### Lattice parameter c of AlFePtRh (Pmmm) as a function of pressure

Target: lattice parameter c of AlFePtRh (Pmmm) equal to 3.9869 Å (tolerance 0.0010 Å). Varied: pressure. Method: PBEsol, VASP 6.6.1. Runs exist for 0, 1.5, 3 and 4.5 GPa only. Other settings are not covered.

A first calculation at 0 GPa gives 3.9955 Å. Value so far: too high. Physically, pressure usually shortens the lattice parameters. The search therefore moves to 1.5 GPa, with the result 3.9866 Å. That lies within the tolerance, so no further runs are made. Interpolating between the calculated points gives about 1.45 GPa for exactly 3.9869 Å.